### Finding the pressure that gives AlIr (CsCl type) the wanted density

Problem: at which pressure does the density of AlIr (CsCl type) reach 13.61 g/cm³, to within 0.02 g/cm³? We answer this with PBE calculations in SIESTA. Keep in mind that calculations are available only at 0, 2.5, 5 and 7.5 GPa, so the answer has to be one of these settings.

Starting at 0 GPa, we find 13.22 g/cm³. So far the result is too low. Recall that pressure raises the density. Following that, we try 2.5 GPa next and obtain 13.35 g/cm³. Fitting a straight line to the last two results suggests 7.5 GPa. Rounding to the nearest available setting, we run 7.5 GPa and get 13.62 g/cm³. The target is met within the tolerance, and the search is complete.